We calculate the maximum zone-centre phonon frequency without LO shift of 9 crystals that contain gallium one by one with PBEsol in VASP until one reaches 140 cm⁻¹ within 20 cm⁻¹.

Previous calculations already determine the volume per atom for every candidate, which the table summarises.

\begin{tabular}{lrr}
\hline
candidate & structure & volume per atom (Å³) \\
\hline
Zr2GaC & P6\_3/mmc & 16.621 \\
Al2GaN3 & Immm & 8.669 \\
GaSbN2 & P3m1 & 15.790 \\
GaInSbN & R3m & 21.436 \\
ScAlGa2Se6 & R3 & 21.708 \\
Ga3AlAs4 & Cm & 22.758 \\
Li2GaPt & F-43m & 13.402 \\
AlGaIn2Se6 & R3 & 23.070 \\
GaHgTe2 & R-3m & 25.698 \\
\hline
\end{tabular}

The choice follows a trend from earlier results for crystals that contain gallium: where the volume per atom is larger, the maximum zone-centre phonon frequency without LO shift is mostly lower. The first candidate is GaSbN2, and its maximum zone-centre phonon frequency without LO shift comes out as 651 cm⁻¹. This is too high, so we turn to a crystal with a larger volume per atom: GaHgTe2, with 25.698 Å³, which gives 146 cm⁻¹. The result matches the target within the tolerance, which identifies this crystal as the one sought.